Density of ZnAu (CsCl type) as a function of pressure

Calculations with GPAW at the r2SCAN level are used to find the pressure at which ZnAu (CsCl type) has a density of 14.56 g/cm³ ± 0.05 g/cm³. Calculations are available only at 0, 4, 8 and 12 GPa.

The first run, at 0 GPa, gives 13.84 g/cm³. The current value is too low. Since pressure raises the density, the next setting is 8 GPa, which gives 14.57 g/cm³.

The result matches 14.56 g/cm³ within the tolerance. The search ends after two runs. The interpolated setting for exactly 14.56 g/cm³ is about 7.89 GPa.